With PET-OMat-S+D3(BJ) in UPET 0.3.1, 10 crystals that contain selenium are calculated one at a time until a density within 0.06 g/cm³ of 6.37 g/cm³ is found. Known mean atomic mass of the candidates:

```
candidate,structure,mean atomic mass (u)
Zn2CdHgTe2Se2,Pmm2,107.11
Hf3SeS5,R3,86.08
HfSnSe2S2,Pm,86.54
Zn2HgTe2Se,I-4m2,110.92
Bi6Te3SeS5,Cm,125.06
TiCu2PbSe4,I-4,87.26
W4SeS7,Cm,86.56
Sb4Te3Se3,C2/m,110.68
Sn3Se4S2,R3,81.79
MoSeS,P-6m2,68.99
```

Earlier work on crystals that contain selenium shows that a higher mean atomic mass is mostly found together with a higher density, and this is used to direct the search.

The search starts with HfSnSe2S2, which gives 6.05 g/cm³. Below target. Next: TiCu2PbSe4, higher mean atomic mass (87.26 u). Result: 5.90 g/cm³. The result for TiCu2PbSe4 moved away from the target, contrary to the working rule, so the mean atomic mass is not all that counts. The search continues. Since the value lies below the target, Zn2CdHgTe2Se2 is chosen for its higher mean atomic mass of 107.11 u. Its result is 6.23 g/cm³. On a linear estimate the target corresponds to a mean atomic mass of about 115.53 u. Among those left, Zn2HgTe2Se lies closest with 110.92 u. Its result is 6.49 g/cm³. Estimate (straight line through the last two results): mean atomic mass about 109.16 u. Nearest remaining: Sb4Te3Se3 (110.68 u). Result: 6.34 g/cm³. This crystal meets the target of 6.37 g/cm³, which concludes the search after five runs.